Which strain along [010] under uniaxial stress gives Si3Ge5 (Cm) a volume per atom of 22.103 Å³, within 0.010 Å³? We find out by calculation with SevenNet-0 in SevenNet 0.13.0. Runs are available only at -3, -2, -1 and 0 %.

We begin at 0 %. The result is 22.389 Å³. At this point the value is too high. A known fact helps here: stretching a crystal usually gives it more volume. It points the search toward -1 %. The value for -1 % is 22.293 Å³. A linear estimate from the last two runs points to about -3.0 %. The closest setting we can use is -3 %. The result there is 22.107 Å³. That result is close enough to the target of 22.103 Å³. The search stops here.

All runs so far are collected below in the order in which they were carried out.

```
strain (%)  volume per atom (Å³)
0                         22.389
-1                        22.293
-3                        22.107
```